Among 10 crystals of space group I-42d that contain nitrogen, a crystal with a band gap of 2.59 eV ± 0.10 eV is sought. Candidates are calculated one by one with LDA in CP2K 2026.2.

Earlier calculations give the following values of the mean nearest-neighbour distance for the candidates.

```
candidate  mean nearest-neighbour distance (Å)
GeSn2N4                                   1.88
Si2GeN4                                   1.75
CdCN2                                     1.46
Ge2SiN4                                   1.76
SiGeN2                                    1.89
MgCN2                                     1.43
InAlN2                                    1.95
MgGeN2                                    1.90
ScInN2                                    2.09
ZnCN2                                     1.41
```

Among crystals of space group I-42d that contain nitrogen, a larger mean nearest-neighbour distance mostly goes with a smaller band gap, according to earlier results. The choice of the next candidate follows this trend. First, GeSn2N4 is calculated, giving 0.97 eV. The result is too low. CdCN2, with a smaller mean nearest-neighbour distance of 1.46 Å, follows and gives 2.53 eV. This meets the target within the tolerance, and the search among the crystals ends here.